Matching of a target minimum direct gap within a set of crystals that contain tellurium

The task is to identify which of 9 crystals that contain tellurium has a minimum direct gap of 1.0 eV within 0.1 eV. Candidates are calculated one after another with rSCAN, using GPAW 26.7.0. Structural relaxation was carried out with PBE before the calculations reported here. The table below summarizes the mean atomic mass of each candidate, which does not need to be calculated.

| candidate | structure | mean atomic mass (u) |
|---|---|---|
| ZnCdTe2 | P3m1 | 108.2 |
| Zn2TeSe | P-4m2 | 84.3 |
| HgPbTeSe | Pmm2 | 153.6 |
| Tl3SbTe3 | R3m | 159.7 |
| ZnHgTeSe | Pmm2 | 118.1 |
| CdTe | wurtzite | 120.0 |
| ZnTe | wurtzite | 96.5 |
| GaTlTeSe | C2 | 120.2 |
| ZnTe | zinc blende | 96.5 |

Candidates were chosen with reference to earlier results for crystals that contain tellurium, which show that a higher mean atomic mass mostly goes with a smaller minimum direct gap.

1. For ZnTe (zinc blende), the first candidate, the minimum direct gap is calculated to be 1.6 eV.
2. Since the value is too high, the search moves to a higher mean atomic mass. For GaTlTeSe, with 120.2 u, 0.7 eV is obtained.
3. Based on a straight line through the last two values, the target lies at a mean atomic mass of approximately 112.3 u. The closest candidate not yet calculated is ZnCdTe2, at 108.2 u, and its result is 1.1 eV.

This is within the tolerance of the target, 1.0 eV, and this crystal is therefore identified as the one sought. The search ended after three runs.